### Biaxial strain in the (0001) plane as a means of setting the band gap of Ga4SeS3 (P3m1)

The aim is to determine the biaxial strain in the (0001) plane for which Ga4SeS3 (P3m1) attains a band gap of 1.710 eV, within a tolerance of 0.010 eV. The calculations are carried out in PySCF with RPBE+D3(BJ). Relaxation of the crystal structures had been carried out beforehand with PBE+D3(BJ). Calculations are available only at the following settings: -2.4, -1.6, -0.8 and 0 %.

The initial setting is -1.6 %, and the corresponding result is 1.640 eV. This is below the target. Since a single run does not show which direction to take, a second run is made at -0.8 %. It gives 1.577 eV. From the last two runs, a linear estimate puts the target at about -2.49 %. Of the settings available, -2.4 % lies closest, and there the result is 1.707 eV. With this result inside the tolerance, the search is complete after three runs.